### Screening of crystals that contain tungsten for a target Young's modulus

Calculations with PET-OMat-S in UPET 0.3.1 were run one candidate at a time to find which of 11 crystals that contain tungsten gives a Young's modulus of 569 GPa within 10 GPa. Previously calculated volumes per atom of the candidates are listed below.

\begin{tabular}{lrr}
\hline
candidate & structure & volume per atom (Å³) \\
\hline
TiW5N6 & P-31m & 10.11 \\
Ta2PtWSi2Ge2 & Pm & 15.81 \\
Nb2W2CN & P4mm & 13.01 \\
AgW3 & P2/m & 16.43 \\
W3Mo5N8 & P3m1 & 10.17 \\
CrWP2 & P3m1 & 13.55 \\
W5Mo2 & Fmmm & 16.07 \\
TiNb5CrWC4 & Pm & 13.36 \\
W5Mo3 & R32 & 16.28 \\
VWSi2Ge2 & Amm2 & 14.25 \\
TiNi4W & F-43m & 12.34 \\
\hline
\end{tabular}

The choice was guided by earlier results for crystals that contain tungsten, among which a larger volume per atom mostly went with a lower Young's modulus.

The search started with VWSi2Ge2, which gave 299 GPa. With the result too low, the search moved to a smaller volume per atom: TiW5N6 (10.11 Å³), which gave 575 GPa. This crystal fulfilled the target, 569 GPa, and the search ended after two runs.